Choosing the pressure for a target volume per atom in YInN2 (P-3m1)

Our goal here: a volume per atom of 13.130 Å³ for YInN2 (P-3m1), within 0.030 Å³, by choosing the right pressure. All runs are done with PBEsol in VASP. The settings we are able to run are 0, 2, 4, 6 and 8 GPa, and no others.

Our starting point is 0 GPa, with a result of 13.432 Å³.

The result so far is too high. Since pressure lowers the volume per atom, the next run uses 2 GPa, which gives 13.282 Å³.

From the last two runs, a linear estimate puts the target at roughly 4.0 GPa. We run at 4 GPa, as close as we can get, and obtain 13.139 Å³.

This is within the tolerance of the target, so the search stops here.